For 10 crystals of space group Ccce, the question is which one has a density of 6.76 g/cm³ within 0.10 g/cm³. Runs use PBEsol with GPAW 26.7.0, one crystal at a time.

The candidates and their mean atomic masses, known in advance:

```
candidate,mean atomic mass (u)
PtSi4,61
Ga4Ag,77
PtSn4,134
PtPb4,205
PtGe4,97
Ga4Pt,95
Al4Pt,61
Ga4Au,95
PdSn4,116
CuSn4,108
```

Among crystals of space group Ccce, a higher mean atomic mass has mostly gone with a higher density in earlier results. The choice of the next candidate relies on this, within crystals of space group Ccce only.

A first calculation for PtSn4 yields 9.52 g/cm³. Above target, so a lower mean atomic mass is needed. Ga4Ag, at 77 u, gives 7.02 g/cm³. The next candidate, PtSi4, has a lower mean atomic mass of 61 u and gives 6.73 g/cm³. The search stops here, since this crystal meets the target. Total: three runs.